A target minimum direct gap among crystals that contain fluorine

Here we search among 13 crystals that contain fluorine for one with a minimum direct gap of 5.2 eV, within 0.1 eV. Each candidate is calculated in turn with AM05 in Quantum ESPRESSO. The geometries were not relaxed in this step, but earlier with PBEsol. For every candidate we already know the mean atomic mass, given in the following table.

\begin{tabular}{lrr}
\hline
candidate & structure & mean atomic mass (u) \\
\hline
LiBe2BO3F2 & R32 & 14 \\
SrCa2F6 & P-3m1 & 31 \\
Ba2YTaF12 & C222 & 48 \\
KBe2BO3F2 & R32 & 17 \\
Ca2PbF6 & P-3m1 & 45 \\
RbBe2BO3F2 & R32 & 22 \\
CsBe2BO3F2 & R32 & 28 \\
NaBF4 & Cmcm & 18 \\
SbF3 & Pnma & 45 \\
YF3 & P-3m1 & 36 \\
PbClF & P4/nmm & 87 \\
MgCdHF3 & Cmcm & 32 \\
BiF3 & Pnma & 66 \\
\hline
\end{tabular}

To choose the next candidate, we rely on a trend seen in earlier results for crystals that contain fluorine: a higher mean atomic mass mostly comes with a smaller minimum direct gap. For the first candidate, YF3, the calculation gives 7.8 eV. To bring the result down, we choose BiF3, whose mean atomic mass is higher at 66 u. The calculation gives 5.2 eV. At 5.2 eV, the value for BiF3 meets the target of 5.2 eV, and we stop after two runs.